Which of 17 crystals of three elements has a volume per atom of 32.389 Å³, within 1.000 Å³? The volume per atom is calculated for one candidate at a time, with PBE in the unnamed code.

Candidates and their known mean atomic mass:

| candidate | mean atomic mass (u) |
|---|---|
| MgSi4O8 (P-6m2) | 20.36 |
| MgCd3Se4 (I4/mmm) | 84.68 |
| NaInTe (Pmmm) | 88.47 |
| PbTeS4 (Amm2) | 77.17 |
| BiSb2Se (P6/mmm) | 132.87 |
| BaAuS (Cmcm) | 122.12 |
| Zr5AlN6 (P-6m2) | 47.26 |
| AlIn3Sb2 (P6/mmm) | 102.49 |
| Zn3CdTe4 (P-43m) | 102.37 |
| AlRu3B2 (P4/mmm) | 58.64 |
| CdSn2O3 (P6/mmm) | 66.30 |
| In2SnTe2 (P6mm) | 120.71 |
| Ga2SnSe4 (I422) | 82.01 |
| BaZrS3 (Pnma) | 64.95 |
| HfNiO4 (P6/mmm) | 50.20 |
| BeB2N (Cmmm) | 11.16 |
| RbNa3Te2 (P-3m1) | 68.27 |

For crystals of three elements, earlier results link mean atomic mass and volume per atom. A higher mean atomic mass mostly means a larger volume per atom. The next candidate is chosen on that basis.

1. MgCd3Se4 is calculated first. It gives 23.039 Å³.
2. The result is below the target. In2SnTe2 has a higher mean atomic mass (120.71 u) and is tried next. It gives 32.306 Å³.

This crystal fits. The search is complete after two runs.